Among 12 crystals that contain phosphorus, the search looks for a maximum zone-centre phonon frequency without LO shift of 600 cm⁻¹, allowing 20 cm⁻¹. Each candidate is calculated separately with PET-OMat-S in UPET.

For each candidate, the mean atomic mass is known in advance. The table lists it.

| candidate | structure | mean atomic mass (u) |
|---|---|---|
| InB2PN2 | P3m1 | 33 |
| Ga3As2P | Imm2 | 65 |
| La2PN | P4/mmm | 81 |
| Y3BePS4 | P-43m | 48 |
| Zn3Cu3P4 | P-43m | 51 |
| Ta2NbP3 | P-3m1 | 91 |
| HgSiPN | P3m1 | 68 |
| Ba3CaP2O | P4/mmm | 76 |
| Fe2PI | P-6m2 | 67 |
| Cu2SiSnP4 | I-4 | 50 |
| Zn3Cd3P4 | P-43m | 66 |
| Zn2CdP2 | P-42m | 61 |

The search is guided by earlier results for crystals that contain phosphorus, in which a higher mean atomic mass mostly came with a lower maximum zone-centre phonon frequency without LO shift.

1. Run 1: La2PN, with a maximum zone-centre phonon frequency without LO shift of 262 cm⁻¹.
2. This is too low, so the next candidate has a lower mean atomic mass: Zn2CdP2, with 61 u. It gives 353 cm⁻¹.
3. Too low. A crystal with a lower mean atomic mass is chosen, Y3BePS4 (48 u), and gives 600 cm⁻¹.

The target is met by Y3BePS4, at 600 cm⁻¹, after three runs.